Screening crystals of 5 elements for a target band gap

We seek a crystal with a band gap of 1.41 eV, within 0.09 eV, among 11 crystals of 5 elements. Each candidate is calculated in turn with PBEsol, using GPAW 26.7.0. The atomic positions and cell shapes had been optimised with r2SCAN in advance. The table below lists the candidates together with their mean atomic mass, which is already known.

| candidate | structure | mean atomic mass (u) |
|---|---|---|
| Zn2Cd2Te2SeS | Pmm2 | 90 |
| KNaH2SeS | Pm | 29 |
| PbP2H5CI3 | Amm2 | 56 |
| Cd2Ge2Te2SeS | Pmm2 | 92 |
| Al2Ga6In4Sb9As3 | Cm | 94 |
| ZnCuAgSnTe4 | Ama2 | 108 |
| Sc6AlGa2InN10 | Amm2 | 35 |
| Mg3Zn2BeCd2S8 | Cmm2 | 43 |
| CaCu2SiSeS3 | Cm | 46 |
| Al5Ga6InSb9As3 | Cm | 83 |
| MgAg2HgAs2S6 | P1 | 65 |

Earlier results for crystals of 5 elements show that the mean atomic mass and the band gap mostly move in opposite directions. This trend guides the choice of candidates.

1. The calculation begins with Cd2Ge2Te2SeS and yields 0.00 eV.
2. Too low a value calls for a lower mean atomic mass. The candidate CaCu2SiSeS3, with 46 u, is calculated next and gives 1.38 eV.

This is the crystal that was looked for. No further candidate needs to be examined.